Find the strain along [100] under uniaxial stress for which the density of GeSnTeSe (P4mm) equals 6.069 g/cm³, within 0.006 g/cm³. The calculations use PBEsol and run in VASP 6.6.1. A calculation is possible at -1.5, 0, +1.5 and +3 %, but at no other setting.

The first run is at 0 %. It gives 6.093 g/cm³.

The value so far is too high. We know that stretching a crystal usually lowers its density. So the next setting is +3 %, on the side this points to. It gives 6.021 g/cm³.

Fit a straight line to the last two points. The target falls at about +1.0 %. So the next run is at +1.5 %. It gives 6.067 g/cm³.

This meets the target of 6.069 g/cm³ within the tolerance. The search took three runs.

The table below lists all runs described above, in the order in which they were made.

| strain (%) | density (g/cm³) |
|---|---|
| 0 | 6.093 |
| 3 | 6.021 |
| 1.5 | 6.067 |